### The density of states near the Fermi level of Ga2RhRu (Heusler) as a function of thickness of a film with (110) faces

Calculations with PBE in SIESTA were used to determine the thickness of a film with (110) faces for which Ga2RhRu (Heusler) reaches a density of states near the Fermi level of 0.465 states/eV per atom, within 0.040 states/eV per atom. The geometries used here come from earlier relaxations with PBEsol. The available runs are restricted to 4.2, 6.3, 8.5 and 10.6 Å, and intermediate settings were not computed.

The search began at 4.2 Å, where the value is 1.233 states/eV per atom. With the first run at an extreme setting giving too high a value, there was only one way to go, and 6.3 Å was run next, giving 0.671 states/eV per atom. The change was in the right direction but too small, and the next run, at 8.5 Å, goes further. It gives 0.579 states/eV per atom. That step went the right way but not far enough, so we moved further to 10.6 Å, which gives 0.460 states/eV per atom. With this the target of 0.465 states/eV per atom is met within the tolerance, and the search is complete.